The goal was to find, among 10 sheets that contain tungsten, a crystal with a work function of 5.73 eV, give or take 0.06 eV. Candidates were calculated one by one with PBE in VASP.

For each candidate, the mean nearest-neighbour distance was known from previous calculations. These values are collected in the following table.

\begin{tabular}{lr}
\hline
candidate & mean nearest-neighbour distance (Å) \\
\hline
V2WS6 & 2.3642 \\
ZrWSe4 & 2.5949 \\
ReWTe4 & 2.7106 \\
ReWMo2Te8 & 2.7140 \\
TiWSe4 & 2.5532 \\
HfWSe4 & 2.5925 \\
WSeS & 2.4604 \\
ZrTiWS6 & 2.4505 \\
NbWMoS6 & 2.4244 \\
Ta4WS10 & 2.4617 \\
\hline
\end{tabular}

Previous calculations on sheets that contain tungsten had shown a tendency for the work function to be smaller when the mean nearest-neighbour distance was larger. That tendency guided which candidate came next.

ReWMo2Te8 was calculated first. Its work function came to 4.06 eV.

Too low, and the search moved to a smaller mean nearest-neighbour distance, choosing V2WS6 (2.3642 Å), which gave 5.90 eV.

Joining the last two results with a straight line suggested a mean nearest-neighbour distance near 2.3965 Å. NbWMoS6, at 2.4244 Å, was the nearest remaining choice and gave 5.83 eV.

Since the value was above the target, ZrTiWS6 was tried next, with a larger mean nearest-neighbour distance of 2.4505 Å. The result was 5.49 eV.

Here the trail went cold. The wanted crystal, going by the results and the rule that had shaped the search, needed a mean nearest-neighbour distance between 2.4244 Å and 2.4505 Å. Every candidate still waiting to be tried fell outside those bounds. Of all the crystals computed, NbWMoS6's value of 5.83 eV had been the closest.